The question here is at which biaxial strain in the (0001) plane the band gap of MgAlInO4 (R3m) reaches 2.59 eV, to within 0.01 eV. We answer it with PBEsol calculations in Quantum ESPRESSO. Any answer must be taken from the settings that can actually be run, which are -0.8, 0, +0.8 and +1.6 %.

The search begins with a run at +1.6 %, giving 2.48 eV.
With the first run at the end of the available range and its result too low, the search can only move one way. Next is +0.8 %, which gives 2.53 eV.
A linear estimate from the last two runs gives about −0.16 %. The nearest setting we can use is 0 %, and it yields 2.58 eV.
This meets the target of 2.59 eV within the tolerance, so no further runs are needed.